The question is which of 9 crystals of space group P3m1 reaches a longitudinal speed of sound of 9.682 km/s, give or take 0.100 km/s. Each candidate gets its own PBEsol calculation in VASP 6.6.1.

Earlier calculations give us the volume per atom for each candidate, listed here:

```
candidate	volume per atom (Å³)
ZrNb3Al2C2	14.9
Hg2SeS	27.3
Ga4Sb2AsP	24.9
Si4SnC5	11.4
GaIn2Sb3	32.6
Mg3Zn2CdTe6	31.7
Mg3Zn2CdS6	21.8
Al2InSb3	31.0
Mg3Zn2CdSe6	25.2
```

In crystals of space group P3m1, the trend from earlier results is that the longitudinal speed of sound is mostly lower where the volume per atom is larger. We'll let that guide the choice.

The first candidate is Hg2SeS, which gives 3.081 km/s. Since the result is below the target, we pick Si4SnC5 with its smaller volume per atom of 11.4 Å³. That gives 9.708 km/s. So this is the crystal we were looking for.